Candidates: 10 crystals that contain cadmium. Target effective electron mass: 0.41 mₑ, within 0.01 mₑ. Method: PBEsol in CP2K, one candidate at a time.

Each candidate has a band gap from earlier calculations. These are listed below.

| candidate | structure | band gap (eV) |
|---|---|---|
| Cs4CdAsP | R3m | 0.60 |
| Cd5Se2S3 | R3m | 0.50 |
| CsCdF3 | cubic perovskite | 3.10 |
| ZnGa4CdO8 | F-43m | 1.90 |
| RbCdBr3 | P6_3/mmc | 2.61 |
| Zn2Cd2SeS3 | Cm | 1.10 |
| RbCdF3 | cubic perovskite | 2.94 |
| Cd2PbTe2Se | Cm | 0.70 |
| Cd4Te2SeS | Amm2 | 0.35 |
| ZnCdSn2O6 | R3 | 0.82 |

Earlier results cover crystals that contain cadmium. In these, the effective electron mass is mostly larger where the band gap is larger. The search uses this as a guide.

1. The first candidate is Cs4CdAsP. Its effective electron mass comes out at 0.26 mₑ.
2. This undershoots. The search turns to ZnGa4CdO8, whose band gap is larger at 1.90 eV. The result is 0.21 mₑ.
3. The result for ZnGa4CdO8 moved away from the target. This goes against the rule of thumb. The band gap alone does not decide the outcome. Since the last result fell short of the target, RbCdF3 was tried next, as its band gap of 2.94 eV was larger. It gave 0.42 mₑ.

This is the crystal sought. The search ends after three runs.